Which biaxial strain in the (001) plane gives W3O8 (Cmmm) the strain normal to the plane I want

At which biaxial strain in the (001) plane does the strain normal to the plane of W3O8 (Cmmm) reach −0.077 %, within 0.020 %? I answered this with PBE calculations in GPAW 26.7.0. I have -1.5, -0.75, +0.75 and +1.5 % to choose from when setting up runs, and nothing in between.

Starting at −1.5 %, I get 0.156 %. The result so far is too high. Since a crystal that is stretched in a plane usually gets thinner across it, I moved to −0.75 %, which gives 0.077 %.

A straight line through the last two runs reaches the target at about +0.71 %. The nearest setting available is +0.75 %, which gives −0.075 %. This meets the target of −0.077 % within the tolerance, and I stopped after three runs.